Which of 13 crystals of four elements has a mean nearest-neighbour distance of 2.24 Å, within 0.02 Å? We calculate the mean nearest-neighbour distance for one candidate at a time, with PBEsol in SIESTA 5.4.2. Here are the candidates with their known mean atomic mass:

```json
[
  {"candidate": "Co3PtRuSi10", "structure": "Imm2", "mean atomic mass (u)": 50.25},
  {"candidate": "In2Ni2SnSb", "structure": "P-4m2", "mean atomic mass (u)": 97.92},
  {"candidate": "InCo3SnS2", "structure": "R-3m", "mean atomic mass (u)": 67.78},
  {"candidate": "AlIn3Sb2N2", "structure": "Cmm2", "mean atomic mass (u)": 80.37},
  {"candidate": "Co4AsC2Cl", "structure": "P-6m2", "mean atomic mass (u)": 46.27},
  {"candidate": "Ba2CuClO2", "structure": "R-3m", "mean atomic mass (u)": 67.61},
  {"candidate": "ScInCdO4", "structure": "R3m", "mean atomic mass (u)": 48.03},
  {"candidate": "NiRuSiGe", "structure": "P2_1/m", "mean atomic mass (u)": 65.12},
  {"candidate": "La2PtGeO6", "structure": "R-3", "mean atomic mass (u)": 64.15},
  {"candidate": "LaYAl2O6", "structure": "P4/mmm", "mean atomic mass (u)": 37.78},
  {"candidate": "Ni2PdPtSi4", "structure": "Pm", "mean atomic mass (u)": 66.40},
  {"candidate": "MgHgTeSe", "structure": "R3m", "mean atomic mass (u)": 107.87},
  {"candidate": "SiGe4Sn8Pb3", "structure": "P3m1", "mean atomic mass (u)": 118.12}
]
```

Among crystals of four elements, a higher mean atomic mass mostly goes with a larger mean nearest-neighbour distance, according to earlier results. This helps us choose.

The first candidate is La2PtGeO6, with a mean nearest-neighbour distance of 2.06 Å. The result is below the target, so we move to a higher mean atomic mass. The crystal AlIn3Sb2N2, at 80.37 u, gives 2.24 Å. This crystal meets the target within the tolerance, and the search ends after two runs.